# Picking a candidate from crystals of four elements by effective electron mass

This memo tracks a search through 14 crystals of four elements for an effective electron mass of 0.40 mₑ, within 0.06 mₑ. Each candidate is run separately with PBE in CP2K. The crystal structures had been relaxed beforehand with r2SCAN.

From earlier calculations, the candidates have the following values of minimum direct gap:

\begin{tabular}{lr}
\hline
candidate & minimum direct gap (eV) \\
\hline
Mg3Zn3Ga4N8 (C2) & 1.1 \\
KHf2BiO6 (P4/mmm) & 2.9 \\
YGaBN3 (P3m1) & 1.7 \\
MgCdSn2O6 (R3) & 1.9 \\
SrZrAl2O6 (I-42m) & 2.9 \\
SiGeSn2O8 (Imm2) & 1.8 \\
ZrHfSi2O8 (P2) & 4.0 \\
ZrSnPb2O6 (P4/mmm) & 2.3 \\
HfSi2GeO8 (P2) & 3.7 \\
SiGeSnS6 (Cc) & 1.9 \\
Mg2GeSnO6 (R3) & 3.4 \\
TaAu3Te2S2 (Cmm2) & 1.2 \\
Si2Ge3SnN8 (Pm) & 2.5 \\
K2SeOF4 (Cmcm) & 5.2 \\
\hline
\end{tabular}

Earlier work on crystals of four elements gives a useful rule of thumb: larger minimum direct gap, mostly larger effective electron mass. That is what steers the next pick. The first candidate is ZrSnPb2O6, and its effective electron mass comes out at 0.29 mₑ. That is too low, so we move to a crystal with a larger minimum direct gap: Si2Ge3SnN8, at 2.5 eV. It gives 0.32 mₑ. Since the value is too low, we try KHf2BiO6, which has a larger minimum direct gap of 2.9 eV. Result: 0.44 mₑ. So this is the one, and the search ends here.